### Pressure needed for a chosen band gap in Hf2GeSnO8 (Immm)

Which pressure brings the band gap of Hf2GeSnO8 (Immm) to 2.112 eV? We accept results within 0.010 eV. Each run is done with VASP 6.6.1 at the PBE level. The geometries come from an earlier relaxation with PBEsol. Runs can be done at 0, 2.5, 5, 7.5 and 10 GPa and nowhere else. Any answer has to come from one of these settings.

At 10 GPa, the first calculation gives 2.313 eV. Run one sat at the edge of the available settings. The value it gave was too high. So the search can only move one way from here. Next up is 5 GPa, which gives 2.185 eV. A straight line through the last two runs reaches the target at about 2.1 GPa. The nearest available setting is 2.5 GPa, which gives 2.116 eV. That is within the tolerance of the target. The search ends here.